We now ask at which pressure the volume per atom of AlBSbN (Pmm2) reaches 13.72 Å³, to within 0.07 Å³, and we answer this with calculations using PBEsol in VASP. The only settings at which we can run the calculation are 0, 3, 6, 9 and 12 GPa.

At 0 GPa, the first calculation gives a value of 14.46 Å³.
So far the result is too high. Physics tells us that pressure lowers the volume per atom, and following that hint we move to 3 GPa, where the value comes out at 13.95 Å³.
We are moving in the right direction but have not gone far enough. Continuing to 6 GPa, we obtain 13.59 Å³.
The target of 13.72 Å³ falls between the results for 3 GPa and 6 GPa, two adjacent settings, and neither is close enough to count. We therefore report the closer one, 6 GPa, with 13.59 Å³, and note that a linear estimate puts the target at about 4.9 GPa.

All of the runs described above appear in the table below, which keeps them in the order in which they were made.

| pressure (GPa) | volume per atom (Å³) |
|---|---|
| 0 | 14.46 |
| 3 | 13.95 |
| 6 | 13.59 |